## Biaxial strain in the (001) plane and the minimum direct gap of Ba2TiSnO6 (P4/mmm)

Target: a minimum direct gap of 2.086 eV for Ba2TiSnO6 (P4/mmm), within 0.005 eV. Variable: biaxial strain in the (001) plane. Method: PBEsol in Quantum ESPRESSO 7.5. Only the following settings are available: 0, +1, +2 and +3 %.

At +3 %, the first run gives 1.990 eV.

The first run used a setting at one end of the range. Its result was too low. Only settings on one side remain. The next run uses +2 % and gives 2.027 eV.

From the last two runs, a straight line puts the target at about +0.4 %. At 0 % the value is 2.083 eV.

The tolerance is met. The search stops here.